Among 10 crystals of three elements, we look for a crystal whose elastic constant C12 equals 47.0 GPa within 1.0 GPa. Each candidate is calculated in turn with PET-OMat-S+D3(BJ) in UPET.

For each candidate, the mean nearest-neighbour distance is known from earlier calculations and appears in the table below.

```
candidate	structure	mean nearest-neighbour distance (Å)
HfPtS4	P3m1	2.46
YScN2	P4/mmm	2.34
Cs5Sr2Sb3	I4/mmm	3.70
Zr4Se3S5	P3m1	2.60
Sr3SbCl3	Pm-3m	3.12
Hf2SeS3	P3m1	2.56
Bi3Te2S	P-3m1	2.98
InAuCl4	R-3m	2.30
KMnF3	cubic perovskite	2.29
BiSbS2	P3m1	2.78
```

Earlier results for crystals of three elements show that those with a larger mean nearest-neighbour distance mostly have a lower elastic constant C12, and this trend guides the choice among the candidates.

A first calculation for BiSbS2 gives 30.1 GPa.

The value falls short of the target, and we choose HfPtS4, whose mean nearest-neighbour distance is smaller at 2.46 Å. It gives 42.9 GPa.

The straight line through the last two results meets the target at a mean nearest-neighbour distance of about 2.36 Å, so YScN2, with 2.34 Å, comes next. It gives 85.1 GPa.

Search terminated without result. From the results so far and the search rule, the sought crystal should have a mean nearest-neighbour distance between 2.34 Å and 2.46 Å. None of the untried candidates falls in this interval. Closest value obtained: 42.9 GPa, for HfPtS4.